## Screening crystals that contain indium by elastic constant C11

The search covers 8 crystals that contain indium. The goal is an elastic constant C11 within 8.0 GPa of 47.7 GPa, computed with SevenNet-0 in SevenNet for one candidate after another. Earlier calculations give the formation energy of each candidate:

| candidate | formation energy (eV/atom) |
|---|---|
| Sc2GaInO6 (R3) | -2.6191 |
| In4C3 (R-3m) | 0.9074 |
| LuScAlInO6 (R3) | -2.8666 |
| LaGaIn (P-6m2) | -0.5646 |
| ZnIn4HgO8 (F-43m) | -1.3807 |
| LaIn2SiGe (I4mm) | -0.3277 |
| Ba2NbInO6 (P4/mmm) | -2.5424 |
| GaIn3Sb2As2 (P3m1) | -0.1561 |

The choice follows a trend from earlier results for crystals that contain indium: where the formation energy is higher, the elastic constant C11 is mostly lower.

The first candidate is LaIn2SiGe, with an elastic constant C11 of 70.6 GPa. The last result is above the target, so GaIn3Sb2As2 follows, whose formation energy of -0.1561 eV/atom is higher. It yields 52.1 GPa. That matches the target of 47.7 GPa, and the search among the crystals stops here.